# Setting biaxial strain in the (001) plane for a target volume per atom in Sr2TiNbO6 (P4/mmm)

This entry seeks the biaxial strain in the (001) plane at which Sr2TiNbO6 (P4/mmm) has a volume per atom of 12.246 Å³. A deviation of 0.020 Å³ is accepted. The runs use PBEsol in VASP 6.6.1. The permitted settings are -1, -0.5, 0, +0.5 and +1 %. Runs at other settings are not possible.

A first calculation at 0 % yields 12.420 Å³. The value so far is too high. It is known that stretching a crystal usually gives it more volume. The next setting is chosen on the side this points to. That setting is −1 %. It gives 12.238 Å³. The tolerance is met. The search is complete after two runs. A value of exactly 12.246 Å³ is expected near −0.956 %, by interpolation between the runs.